Task: find the pressure that brings the density of GeSb2Se4 (I-4m2) to 6.064 g/cm³. The result may deviate by 0.007 g/cm³. We compute with LDA in VASP. We can run the calculation at 0, 0.5, 1 and 1.5 GPa, and at no other setting.

We start at 0 GPa. The result is 6.015 g/cm³.

The value so far is too low. We know that pressure raises the density. The next setting is therefore 0.5 GPa. It gives 6.064 g/cm³.

This is within the tolerance. The search ends.